The task is to find the biaxial strain in the (001) plane that brings the volume per atom of NbAlO4 (C2/m) to 11.574 Å³, within 0.030 Å³. Calculations with SevenNet-l3i5 in SevenNet 0.13.0 answer it. At present the workflow accepts just the settings -4.5, -3, -1.5 and 0 %.

At 0 %, the first calculation yields 12.231 Å³. The current value is too high, and stretching a crystal usually gives it more volume. The next run therefore uses −3 % and returns 11.776 Å³. The last two runs define a straight line that meets the target at roughly −4.3 %. We take −4.5 %, the nearest available setting, and obtain 11.584 Å³. This lies within the tolerance, and the search closes after three runs.